Worked exercise: setting the lattice parameter a of Na2Li2TeSe3 (P3m1) through the pressure

Task: find the pressure that gave Na2Li2TeSe3 (P3m1) a lattice parameter a of 4.507 Å, to within 0.006 Å. The calculations were done with r2SCAN in VASP. Only 0, 0.5, 1 and 1.5 GPa were open to calculation, so the answer had to be chosen from among these values.

The search started with a run at 1.5 GPa, which gave 4.439 Å.

The result so far was too low. Since pressure usually shortens the lattice parameters, the next run used 0.5 GPa, which gave 4.491 Å.

According to a straight line through the two latest points, the target lay near 0.19 GPa. A run at 0 GPa, as close to this as possible, gave 4.520 Å.

The runs for 0 GPa and 0.5 GPa, neighbours among the available settings, lay on either side of 4.507 Å. Both were outside the tolerance, so no setting was found. The nearer result was 4.520 Å for 0 GPa. Along a straight line between the two results, the target would have been reached at about 0.22 GPa.